Using the chgnet package and CHGNet 0.3.0, we search for the biaxial strain in the (001) plane at which Al4Ni3Ag (Cmmm) reaches a density of 6.207 g/cm³ within 0.007 g/cm³. Calculations are available only at the following settings: -1.5, -0.75, 0, +0.75 and +1.5 %.

At 0 %, the first result is 6.186 g/cm³.

The value so far is too low. Because stretching a crystal usually lowers its density, the next setting should lie on the side this indicates, so we try -0.75 %. It gives 6.221 g/cm³. Since -0.75 % and 0 % are neighbours and their results straddle 6.207 g/cm³ without either falling within the tolerance, no available setting fits. The best we can do is -0.75 %, at 6.221 g/cm³. Drawing a straight line between the two results, the target is reached at about -0.45 %.